## Finding a target maximum zone-centre phonon frequency without LO shift among crystals of space group P6_3/mmc

Among 14 crystals of space group P6_3/mmc, we want one whose maximum zone-centre phonon frequency without LO shift is 603.35 cm⁻¹, within 20.00 cm⁻¹. The maximum zone-centre phonon frequency without LO shift comes from PBEsol calculations in VASP, one crystal at a time. The mean atomic mass of each candidate is already known. It is listed below.

```
candidate	mean atomic mass (u)
LiGaC	29.6
KLiTe2	75.3
NaNbS2	45.0
ScInO2	47.9
LiAlS2	24.5
Ga2CS	45.9
NaBeBi	80.3
K3Sb	59.8
CsMgCl3	52.7
CaMg2	29.6
NaBeAs	35.6
Cu3P	55.4
LiGaO2	27.2
Na2SnPb	93.0
```

For crystals of space group P6_3/mmc, earlier results show that a higher mean atomic mass mostly goes with a lower maximum zone-centre phonon frequency without LO shift. We use this to pick the next candidate. We start with Na2SnPb. Its maximum zone-centre phonon frequency without LO shift comes out as 173.74 cm⁻¹. This falls short. We try Cu3P, with a lower mean atomic mass of 55.4 u. It gives 347.71 cm⁻¹. The result is too low. Next comes a crystal with a lower mean atomic mass. We take LiGaC (29.6 u) and get 657.64 cm⁻¹. From the last two points, a straight line suggests a mean atomic mass near 34.1 u. We take NaBeAs, which has 35.6 u. The result is 583.73 cm⁻¹. The search ends here, after four runs. This is the crystal we looked for.